Among 8 crystals that contain cadmium, one with an effective electron mass of 0.397 mₑ to within 0.010 mₑ is sought. Candidates are calculated one after another, using LDA in Quantum ESPRESSO 7.5. Structural relaxation preceded the calculations and was carried out with PBE. The candidates and their band gap, known from earlier calculations, are as follows.

| candidate | structure | band gap (eV) |
|---|---|---|
| MgZn2CdO4 | P3m1 | 0.5 |
| MgZnCdS3 | P3m1 | 1.4 |
| ZnBeCdS3 | P3m1 | 1.5 |
| Li2CdSiO4 | C222_1 | 2.7 |
| ZnCdSeS | Pmm2 | 0.6 |
| MgZn2CdTe4 | Cm | 0.9 |
| CaZnCdS3 | P3m1 | 1.3 |
| Li4Cd2SiGeO8 | C2 | 2.5 |

Within crystals that contain cadmium, earlier results associate a larger band gap mostly with a larger effective electron mass, which guides the choice.

ZnBeCdS3 is calculated first. Its effective electron mass is 0.181 mₑ.

Since the value falls short of the target, the search moves to a larger band gap and takes Li2CdSiO4 (2.7 eV). Its result is 0.478 mₑ.

Joining the two latest results by a straight line gives a band gap of roughly 2.4 eV for the target. Among those left, Li4Cd2SiGeO8, with 2.5 eV, lies nearest. Its result is 0.440 mₑ.

The search ends without a match. Given the results so far and the rule that guided the search, the wanted crystal should have a band gap between 1.5 eV and 2.5 eV, yet none of the untried candidates falls in that interval. The closest result was that of Li4Cd2SiGeO8, at 0.440 mₑ.